Selection among crystals that contain antimony by entropy at 298 K

Which of 10 crystals that contain antimony has an entropy at 298 K of 37.92 J/(K·mol of atoms), within 0.50 J/(K·mol of atoms), is determined by calculating the entropy at 298 K of one candidate at a time with PBEsol in VASP 6.6.1.

The mean nearest-neighbour distance of each candidate is known from earlier calculations and is listed below.

```
candidate              mean nearest-neighbour distance (Å)
La2SbP (P4/mmm)                                     3.1135
GaIn3Sb4 (P-43m)                                    2.7309
Ba2Mg4SbAs3 (Cm)                                    2.8338
InSb (wurtzite)                                     2.8212
Ga2InSb3 (Imm2)                                     2.6727
Al3InSb4 (R3m)                                      2.6844
Mg3Sb2 (C2/m)                                       2.8732
LuY3Ni4Sb4 (P-43m)                                  2.6998
Al2InSbP2 (P3m1)                                    2.4311
TiIrSb (half-Heusler)                               2.6438
```

For crystals that contain antimony, earlier results indicate that the entropy at 298 K is mostly higher where the mean nearest-neighbour distance is larger. This trend is used to select the next candidate.

The first candidate is Ba2Mg4SbAs3, with a calculated entropy at 298 K of 35.82 J/(K·mol of atoms). With the value too low, the next choice is Mg3Sb2, whose mean nearest-neighbour distance of 2.8732 Å is larger. The calculation gives 37.84 J/(K·mol of atoms). This lies within the tolerance, which identifies this crystal as the one sought.